Search over strain along [0001] under uniaxial stress for a target density in Sn3N4 (P6_3/m)

Goal: find the strain along [0001] under uniaxial stress at which the density of Sn3N4 (P6_3/m) reaches 5.68 g/cm³, within 0.01 g/cm³. Calculations with PBE in CP2K are used to answer this. We can run at -2, -1, 0, +1 and +2 %, with nothing in between.

A first run is made at 0 % and gives 5.61 g/cm³. With the value too low and the fact that stretching a crystal usually lowers its density, -1 % is the next setting to run. It yields 5.64 g/cm³. The target should fall at about -2.3 %, going by a straight line through the last two runs. -2 % is the nearest available choice and gives 5.68 g/cm³. This meets the tolerance. Search finished.